The target is an in-plane stress of 2.534 GPa for Bi4Te3S3 (R3m), within 0.300 GPa. The setting to vary is biaxial strain in the (0001) plane. Each run uses r2SCAN+D3(BJ) in VASP 6.6.1. The settings at which a calculation may be performed are restricted to -3, -1.5, +1.5 and +3 %.

The first result is 1.249 GPa. It comes from the run at +1.5 %.

So far the result was too low. It is known that more stretching needs more tensile stress. That pointed to +3 % as the next setting. The run gave 2.369 GPa. The target is met within the tolerance. That ends the search after two runs.